The aim was to find the strain along [1-100] under uniaxial stress at which the density of ZrCo6Si3Ge3 (P-6m2) reached 7.77 g/cm³, within 0.01 g/cm³. This was determined by calculations with PBEsol in GPAW. At no setting other than -0.8, 0, +0.8 and +1.6 % was a run possible.

At +0.8 %, the starting point, the result was 7.74 g/cm³.

It was known that stretching a crystal usually lowers its density. As the value was too low, 0 % was chosen next, and it gave 7.77 g/cm³. With this value inside the tolerance, the search was complete after two runs.